Which of the crystals of space group P6_3mc has the wanted effective hole mass

This section searches 9 crystals of space group P6_3mc for one with an effective hole mass of 0.91 mₑ. A deviation of 0.03 mₑ is allowed. Each candidate is calculated separately with LDA in CP2K 2026.2. For each candidate, the minimum direct gap is already known from earlier work. The table shows these values.

| candidate | minimum direct gap (eV) |
|---|---|
| GaInSeS | 0.735 |
| CsSnAs | 0.469 |
| CdS | 0.892 |
| YAlCO | 2.066 |
| MgCd2S3 | 1.401 |
| CdI2 | 2.212 |
| MgS | 3.083 |
| MoTeSe | 1.299 |
| HgPbTe2 | 0.582 |

Among crystals of space group P6_3mc, a larger minimum direct gap mostly goes with a larger effective hole mass. This is known from earlier results. It helps us choose the next candidate.

1. I started with HgPbTe2. The calculation gives 0.38 mₑ.
2. This result is too low. So the next candidate should have a larger minimum direct gap. I chose CdI2, with a minimum direct gap of 2.212 eV. It gives 0.92 mₑ.

The result lies within the tolerance. This crystal is the answer, found after two runs.